Here the biaxial strain in the (11-20) plane serves as the setting to be tuned. The goal is a phonon-limited electron mobility at 300 K normal to the strained plane of 583 cm²/(V s) for GaAlN2 (R-3m), within 20 cm²/(V s), as calculated with PBEsol in Quantum ESPRESSO. Mobilities combine HSE06 bands (VASP) with GGA electron–phonon couplings (Quantum ESPRESSO). The available runs cover the settings -1, 0, +1 and +2 %. No other setting can be run.

Starting at +1 %, the calculation returns 467 cm²/(V s). The value falls short of the target. A second setting, −1 %, is tried to see how the result responds. It gives 635 cm²/(V s).

The last two runs suggest, by a linear estimate, a setting of about −0.4 %. The closest available one is 0 %. It gives 516 cm²/(V s). The search ends without a setting that meets the target. The results for the neighbouring settings −1 % and 0 % enclose the target of 583 cm²/(V s). Both lie outside the tolerance. The better of the two is −1 %, which gives 635 cm²/(V s). Interpolating linearly between them gives about −0.6 % for the target.